The task is to find, among 14 crystals that contain titanium, one with a longitudinal speed of sound of 6.525 km/s to within 0.100 km/s. Candidates are calculated one by one with PBEsol in the unnamed plane-wave code.

The volume per atom of each candidate is known from earlier calculations and is listed below.

```
candidate           volume per atom (Å³)
TiTaGe2 (P4mm)                     16.15
Ti2CuRu (P4mm)                     14.07
Ti6AlNi (Pm-3)                     15.26
Hf3TiO8 (Immm)                     11.94
Ti2AlCu (P3m1)                     15.11
Ti2AlB (P6_3/mmc)                  14.72
TiCu (Pmma)                        13.67
Zr2TiN (P6_3/mmc)                  16.34
Ba2HfTiO6 (P4/mmm)                 13.48
TiTaRhRu (P4mm)                    14.86
KTiTlF6 (P3m1)                     15.41
TiAl2Pt (Heusler)                  14.75
TiTaGe (P-62m)                     15.96
TiV3O8 (C2/m)                       9.81
```

The choice is guided by earlier results for crystals that contain titanium, in which a larger volume per atom is mostly accompanied by a lower longitudinal speed of sound. For Ti6AlNi, the first candidate, the longitudinal speed of sound comes out at 5.948 km/s. The value lies below the target, so TiAl2Pt, whose volume per atom of 14.75 Å³ is smaller, is calculated next, giving 5.260 km/s. The value for TiAl2Pt departs from the target rather than approaching it, so the volume per atom is only a partial guide. With the result below the target, Ba2HfTiO6 follows, having a volume per atom of 13.48 Å³, which is smaller. Its result is 6.599 km/s. As the value meets the target of 6.525 km/s within the tolerance, the search ends with this crystal.